**Selection by band gap among films that contain gallium**

This entry records a search among 9 films that contain gallium for one with a band gap of 1.34 eV, to within 0.06 eV. Candidates are calculated one after another using PBEsol in the unnamed plane-wave code. Earlier calculations provide the mean nearest-neighbour distance for every candidate, as given in the following table.

| candidate | crystal structure | film | mean nearest-neighbour distance (Å) |
|---|---|---|---|
| GaBiO3(001) | Pcca | 14.9 Å | 1.904 |
| ThGaSi(100) | I-4m2 | 6.2 Å | 2.644 |
| Ga2GeTe(110) | I-42d | 16.8 Å | 2.503 |
| Ta18Al19Ga2(10-11) | – | 13 Å, Ga at the surface | 2.628 |
| Ga2In2BiP3(010) | Cm | 6.1 Å | 2.452 |
| Ti2Ga(10-10) | P6_3/mmc | 15.5 Å | 2.592 |
| Ga3In2As5(11-20) | R3m | 4.1 Å | 2.441 |
| Ga4SbAsP2(11-20) | R3m | 6.0 Å | 2.405 |
| NaLiGa8(010) | C2/m | 8.4 Å | 2.634 |

For films that contain gallium, previous results indicate that the band gap is mostly smaller when the mean nearest-neighbour distance is larger. This is used to order the candidates. Starting with Ta18Al19Ga2(10-11), the result was 0.00 eV. Too low. Following the rule of thumb, GaBiO3(001) was chosen next for its smaller mean nearest-neighbour distance of 1.904 Å, and it gave 1.89 eV. Too high. Following the rule of thumb, Ga4SbAsP2(11-20) was chosen next for its larger mean nearest-neighbour distance of 2.405 Å, and it gave 0.17 eV. The search ends here without a match. On the results so far and the rule that guided the search, the wanted crystal should have a mean nearest-neighbour distance between 1.904 Å and 2.405 Å, yet none of the untried candidates falls in that range. The closest result was that of GaBiO3(001), at 1.89 eV.